## Which of the crystals that contain oxygen has the wanted effective electron mass

We look for a crystal among 12 crystals that contain oxygen with an effective electron mass of 0.47 mₑ. A result within 0.02 mₑ counts. Each candidate is calculated on its own with PBEsol in VASP 6.6.1.

The following table gives the minimum direct gap of every candidate, taken from earlier calculations.

```
candidate	structure	minimum direct gap (eV)
LaLuSc2O6	P4/mmm	2.668
TaNb2BiO10	P-4	0.893
K2SiSnCO7	P2_1/m	3.320
SrSn2PbO6	Pmm2	2.130
ScAl2BiO6	R32	2.477
YCuSO	R3m	1.052
ScSbO4	I4_1/amd	2.133
Ba2HgO3	C2/c	1.313
KLaHfTiO6	Pmm2	2.484
ZnSnO3	Amm2	0.310
Zn2GePbO6	R3	0.321
HfIn4Si2GeO14	Cm	2.502
```

I used a trend from earlier results for crystals that contain oxygen. In these, a larger minimum direct gap mostly comes with a larger effective electron mass.

First we calculate YCuSO. It gives 0.31 mₑ.

Since the result is too low, we look for a larger minimum direct gap. Ba2HgO3 has 1.313 eV. Its result is 0.48 mₑ.

That matches the target of 0.47 mₑ within the tolerance. The search ends with this crystal.